At which share of Ga replaced by Al does the band gap of GaSb (zinc blende) come to 0.38 eV, within 0.01 eV? I used PBE calculations in FLEUR MaX-R8.1 to find out. The answer has to come from runs at 0, 50, 75 and 100 %, as I cannot run at any other setting.

The first run, at 0 %, gives 0.00 eV. My first run used a setting at one end of the range, and its value came out too low. That leaves only the settings on one side, so I ran 50 % next. It gives 0.38 eV. With 0.38 eV at 50 %, the target is met after two runs.